Elastic constant C44 as a selection criterion for crystals of three elements

Calculations with PBEsol in VASP are carried out on 9 crystals of three elements, one at a time, to find one with an elastic constant C44 of 45.80 GPa, within 7.00 GPa.

The following table gives the volume per atom of each candidate, taken from previous calculations.

| candidate | volume per atom (Å³) |
|---|---|
| LiNi2P2 (I4/mmm) | 12.637 |
| KCdBi (P4/nmm) | 32.959 |
| LaVO4 (I4_1/amd) | 14.929 |
| Nb3VC4 (Pm-3m) | 10.537 |
| HfMoC2 (P4/mmm) | 11.073 |
| RbICl2 (R-3m) | 32.419 |
| Mg5Te4Se (I-4) | 31.797 |
| RbZn4As3 (P4/mmm) | 21.815 |
| GaAgO2 (P6_3/mmc) | 11.930 |

Previous calculations on crystals of three elements show a tendency for the elastic constant C44 to be lower when the volume per atom is larger. This tendency informs the choice of the next candidate.

The search begins with LaVO4. Its elastic constant C44 is calculated to be 34.36 GPa. The value lies below the target. The search therefore moves to LiNi2P2, whose volume per atom of 12.637 Å³ is smaller, and obtains 44.05 GPa. With this result the search is complete after two runs. The crystal matches 45.80 GPa within the tolerance.